At what pressure does the lattice parameter b of H2SeC6S2I2 (P-1) come to 8.023 Å, within 0.030 Å? This is settled by calculations with rVV10 in the unnamed plane-wave code. Runs could be performed at 0, 2, 4, 6 and 8 GPa and at no other settings.

At 0 GPa, the first run yields 8.429 Å. Since pressure usually shortens the lattice parameters and the present value is too high, 2 GPa is the natural next setting. It yields 8.187 Å. A straight line through the last two runs reaches the target at about 3.4 GPa. The nearest available setting, 4 GPa, gives 8.040 Å. The result meets the target of 8.023 Å within the tolerance, so the search stops here.